For LaYSc2O6 (R32), the aim is a lattice parameter c of 13.522 Å, within 0.020 Å. The pressure is varied, and each setting is calculated with PBE in Quantum ESPRESSO. No settings other than 0, 2, 4 and 8 GPa can be run.

A first run at 0 GPa gives 13.853 Å. So far the value is too high. The relevant fact is that pressure usually shortens the lattice parameters. Accordingly, 4 GPa is tried next. Its result is 13.676 Å.

A linear estimate based on the two most recent runs gives about 7.5 GPa. The nearest setting available is 8 GPa, and the result there is 13.518 Å. With this value the target is reached within the tolerance. The search is complete.